**Screening crystals of space group Pm that contain carbon by density of states near the Fermi level**

We calculate the density of states near the Fermi level of 12 crystals of space group Pm that contain carbon one by one with r2SCAN in VASP 6.6.1 until one reaches 0.40 states/eV per atom within 0.02 states/eV per atom. The crystal structures come from an earlier relaxation with PBEsol. We already know the mean atomic mass of all candidates, as the following table shows.

| candidate | mean atomic mass (u) |
|---|---|
| ZrNb3CN3 | 53.0 |
| Ta2NbPC2 | 85.0 |
| MnCrB7C | 19.5 |
| VCrB7C | 19.1 |
| NbCrB7C | 23.3 |
| Zr2NbCN2 | 52.6 |
| TaNbCN | 75.0 |
| GeSn2Pb4C | 143.9 |
| Si2Ge3C3 | 38.8 |
| TaSi3C4 | 39.2 |
| Ti4AlSiC2 | 33.8 |
| NbW2CN2 | 83.4 |

For crystals of space group Pm that contain carbon, earlier results show that the density of states near the Fermi level mostly rises with the mean atomic mass, with a higher mean atomic mass giving a higher density of states near the Fermi level. This steers the search. The first candidate is Zr2NbCN2, and its density of states near the Fermi level comes out at 0.49 states/eV per atom. Too high. We therefore turn to Ti4AlSiC2, whose mean atomic mass is lower at 33.8 u, and obtain 0.40 states/eV per atom. With this result the crystal matches 0.40 states/eV per atom, and the search stops after two runs.